In this example we had 15 crystals that contain indium and wanted to find one with a band gap of 1.83 eV, within 0.07 eV. We calculated the band gap with revTPSS in VASP, one candidate at a time. Before these calculations, the crystal structures had been relaxed with r2SCAN.

For every candidate, the mean atomic mass was known in advance. It is given in the table below.

| candidate | structure | mean atomic mass (u) |
|---|---|---|
| In2SbAs | P-4m2 | 106.6 |
| In2HgTe4 | I-42m | 134.4 |
| Ba3Zr3In2C2 | P-4m2 | 93.9 |
| Al2InSb2As | Cm | 81.2 |
| YSc2In2N5 | R-3m | 47.8 |
| Al2Ga3InAs6 | Cm | 69.0 |
| In2O3 | C2/m | 55.5 |
| AlIn7AsP7 | Pm | 70.2 |
| AlGa2In2Sb5 | R3m | 100.5 |
| Al3Ga2InN6 | Pm | 34.9 |
| YScIn2N4 | C2/m | 52.4 |
| AlInSbP | R3m | 73.6 |
| GaInAs2 | R-3m | 83.6 |
| Sc2GaIn2N5 | R-3m | 45.9 |
| In4NiCu7 | P-3m1 | 80.2 |

Our choice was guided by earlier results for crystals that contain indium. In those, a higher mean atomic mass had mostly come with a smaller band gap.

The search started with In2O3. The calculation gave 1.00 eV.

We were below the target. Following the rule of thumb, we tried Al3Ga2InN6, whose mean atomic mass of 34.9 u is lower. The result was 1.76 eV.

This was the crystal we had been looking for, so the search stopped here.